# Thickness of a film with (110) faces needed to reach a target minimum direct gap in ZnSe (zinc blende)

For ZnSe (zinc blende), the question is which thickness of a film with (110) faces gives a minimum direct gap of 2.87 eV, within 0.01 eV. Calculations with HSE06, run in VASP, are used to answer it. All structures were first relaxed with PBE. Only then were the listed properties calculated, with a different method. Calculations are available only at the following settings: 6.1, 8.1, 10.1 and 12.2 Å.

A first calculation at 10.1 Å yields 2.76 eV. Since the result is too low and a single run gives no direction, the next calculation is at 12.2 Å. The result is 2.69 eV. That moved away from the target. We therefore turn to the other side and try 8.1 Å, obtaining 2.87 eV. This meets the target within the tolerance, and the search stops after three runs.

Each run mentioned above appears in the table below, listed in the order of execution.

| thickness (Å) | minimum direct gap (eV) |
|---|---|
| 10.1 | 2.76 |
| 12.2 | 2.69 |
| 8.1 | 2.87 |